Calculations with PBE in CP2K 2026.2 serve to determine the strain along [001] under uniaxial stress at which Pb4Se3S (P4/mmm) reaches a band gap of 0.36 eV, within 0.01 eV. The accessible settings are limited to -4.5, -3, -1.5 and 0 %, and no intermediate values can be run.

Starting at -4.5 %, the result is 0.22 eV. With the first run at the end of the available range and its result too low, all remaining candidates lie on one side. -1.5 % is tried next and gives 0.36 eV. That result lies within the tolerance, so the search stops here after two runs.